This part of the data set asks at which share of Zn replaced by Mg the formation energy of Zn5CdSe6 (P3m1) reaches -1.112 eV/atom, within 0.020 eV/atom. The answer comes from calculations with LDA in the unnamed plane-wave code. The data set contains runs for 0, 20, 60, 80 and 100 %, and for no other settings.

At 60 %, the first calculation gives -0.910 eV/atom.

The result lies above the target. To learn which way to go, a second run is made at 100 %, giving -1.125 eV/atom. That lies close enough to the target of -1.112 eV/atom, so no further runs are needed.